**Screening films with (100) faces by work function**

Among 11 films with (100) faces, we want one whose work function is 4.556 eV, within 0.020 eV. The work function is calculated for each candidate in turn, with PBEsol in GPAW.

From earlier calculations, the candidates have the following values of mean nearest-neighbour distance:

| candidate | crystal structure | film | mean nearest-neighbour distance (Å) |
|---|---|---|---|
| CoGe(100) | C2/m | 17.1 Å | 2.35 |
| NbPSe(100) | Immm | 6.9 Å | 2.44 |
| CuSbS2(100) | Pmn2_1 | 5.8 Å | 2.37 |
| CuSnO2(100) | P4/nmm | 5.7 Å | 2.02 |
| ScBSe3(100) | I-4m2 | 5.4 Å | 2.23 |
| Fe3Co(100) | Pmma | 7.9 Å | 2.41 |
| ZnCu6(100) | C2/m | 10.3 Å | 2.49 |
| MnCu2Sn(100) | Ama2 | 4.3 Å | 2.58 |
| AlInBAs3(100) | Imm2 | 5.7 Å | 2.31 |
| CrO2(100) | P4_2/mnm | 6.6 Å | 1.82 |
| CoIrGe2(100) | P2_1 | 4.7 Å | 2.39 |

The choice is guided by earlier results for films with (100) faces, where a larger mean nearest-neighbour distance usually came with a smaller work function.

First up is CuSbS2(100), with a work function of 4.292 eV. Since the value is too low, we try ScBSe3(100), which has a smaller mean nearest-neighbour distance of 2.23 Å. Result: 4.828 eV. A straight line through the last two results puts the target at a mean nearest-neighbour distance of about 2.30 Å. Of the crystals left, AlInBAs3(100) comes nearest, at 2.31 Å, and it gives 4.654 eV. Linear estimate from the last two results: a mean nearest-neighbour distance of about 2.36 Å. Among the candidates left, CoGe(100) is closest (2.35 Å) and gives 4.572 eV. This crystal fits the requirement, which wraps up the search after four runs.